### Searching among crystals of space group Pm for a crystal with a target effective electron mass

Target: an effective electron mass of 0.17 mₑ, within 0.02 mₑ, among 12 crystals of space group Pm. Method: PBEsol in VASP, one candidate per run.

For each candidate, the table lists the minimum direct gap obtained in earlier calculations.

| candidate | minimum direct gap (eV) |
|---|---|
| AlGa4In3N8 | 0.8 |
| TaNbP2O8 | 1.8 |
| Sc4AlIn3N8 | 1.2 |
| ZrSn2N4 | 0.8 |
| B4PN3 | 1.5 |
| Ag6AsPS8 | 0.5 |
| Al3As3N8 | 1.1 |
| Ga3AlN4 | 2.4 |
| Ge2SeSO6 | 2.7 |
| ScAl3O6 | 3.3 |
| MgBe3O4 | 5.5 |
| Mg2Zn3Cd3O8 | 0.5 |

For crystals of space group Pm, earlier results suggest that the minimum direct gap and the effective electron mass mostly rise together. Candidates with a larger minimum direct gap are therefore expected to have a larger effective electron mass.

Starting with Ge2SeSO6, the calculated effective electron mass is 0.67 mₑ.

The result lies above the target, which points to a smaller minimum direct gap. The next candidate is Al3As3N8, with 1.1 eV, and it gives 0.33 mₑ.

Because the last result exceeds the target, Ag6AsPS8 is taken next for its smaller minimum direct gap of 0.5 eV. Its result is 0.16 mₑ.

This meets the target: Ag6AsPS8 gives 0.16 mₑ. In all, three runs were needed.